I wanted to find the pressure at which SrHfAl2O6 (P4/mmm) had a mean nearest-neighbour distance of 1.987 Å, to within 0.001 Å, and ran PBE calculations in VASP to find it. I was limited to runs at 0, 1.5, 3 and 6 GPa, so no intermediate settings were tried.

Starting at 0 GPa, I got 1.991 Å. Since pressure usually brings the atoms closer together and the current value was too high, the next run went to 1.5 GPa. That run gave 1.986 Å.

That matched the target of 1.987 Å within the tolerance, so I stopped. By interpolation between the runs, the value of exactly 1.987 Å corresponded to roughly 1.20 GPa.